**Identifying a crystal with a prescribed mean nearest-neighbour distance among crystals of space group P-6m2**

We searched among 10 crystals of space group P-6m2 for one with a mean nearest-neighbour distance of 2.3322 Å, within 0.0400 Å, calculating the mean nearest-neighbour distance with optB88-vdW in SIESTA 5.4.2 for one candidate at a time. Each candidate's mean atomic mass was known beforehand and is given in the table below.

```
candidate,mean atomic mass (u)
La2BeP2Te,79
Ti2SeSO,45
BaLiAs,73
GeSiC2,31
BN,12
LaAlSi,65
SrAlSi,48
Ga2SeSO,53
GaInTe2,110
ZnSnS2,62
```

Among crystals of space group P-6m2, earlier results indicate that a higher mean atomic mass is mostly accompanied by a larger mean nearest-neighbour distance. This relation was used to select the next candidate.

The first candidate, GeSiC2, gives a mean nearest-neighbour distance of 1.8470 Å. This is below the target, so we turned to a crystal with a higher mean atomic mass, namely ZnSnS2 (62 u), which gives 2.4833 Å. A straight line through the last two results puts the target at a mean atomic mass of about 55 u. Of those left, Ga2SeSO comes nearest (53 u), and it gives 2.3533 Å. With agreement within the tolerance, this crystal is the one sought, found after three runs.